### AlBAs2 (R3m): lattice parameter c against pressure

The target is a lattice parameter c of 18.44 Å for AlBAs2 (R3m), within 0.03 Å. The setting to vary is the pressure. Each run uses TPSS in VASP 6.6.1. Runs are possible only at 0, 5, 10, 15 and 20 GPa.

We begin at 15 GPa and get 18.10 Å. The value so far is too low. We know that pressure usually shortens the lattice parameters. So the next setting is 5 GPa. It gives 18.44 Å. The value lies within the tolerance, so we stop.